AlGa2As3 (Imm2): biaxial strain in the (001) plane required for a given volume per atom

Calculations with PBE+D3(BJ) in CP2K 2026.2 are used to find the biaxial strain in the (001) plane at which the volume per atom of AlGa2As3 (Imm2) equals 23.28 Å³ to within 0.04 Å³. Only -1.6, -0.8, 0, +0.8 and +1.6 % are available as settings for the runs.

A first run at 0 % gives a value of 23.07 Å³.
The result so far is too low, and stretching a crystal usually gives it more volume. On that basis the search continues with +0.8 %, which returns 23.28 Å³.
The search ends here, since the result is close enough to the target. Total: two runs.